Among 17 crystals that contain indium, we search for one with a Young's modulus of 32.82 GPa, within 7.00 GPa. Candidates are calculated one at a time with r2SCAN in VASP. Each candidate's mean nearest-neighbour distance, as obtained in earlier calculations, is given in the table.

\begin{tabular}{lrr}
\hline
candidate & structure & mean nearest-neighbour distance (Å) \\
\hline
AlIn2N3 & I-4m2 & 2.04 \\
InBPN & P3m1 & 1.82 \\
Ca2InAgSe4 & I-42m & 2.68 \\
AlGaInAs3 & P3m1 & 2.48 \\
GaInAsP & Pmm2 & 2.46 \\
Sc3InB & Pm-3m & 2.54 \\
InP & P4\_2/mnm & 2.54 \\
InCuTe2 & I-42d & 2.65 \\
Y2ScInN4 & P2/m & 2.35 \\
In2CdSnAs2P2 & Fmm2 & 2.57 \\
In2CuAsSe2 & I-4m2 & 2.53 \\
InNiSb & half-Heusler & 2.69 \\
AlGaInSb3 & P3m1 & 2.69 \\
InBAsN & P3m1 & 1.85 \\
In2CdTe4 & I-4 & 2.82 \\
Al2InP3 & P3m1 & 2.39 \\
GaInP2 & P-4m2 & 2.42 \\
\hline
\end{tabular}

In crystals that contain indium, earlier results link a larger mean nearest-neighbour distance mostly to a lower Young's modulus. This trend guides which candidate comes next.

AlGaInSb3 comes first and gives 71.25 GPa.

The value is above the target. A candidate with a larger mean nearest-neighbour distance, In2CdTe4 at 2.82 Å, gives 35.58 GPa.

This lies within tolerance, so this crystal is the one sought.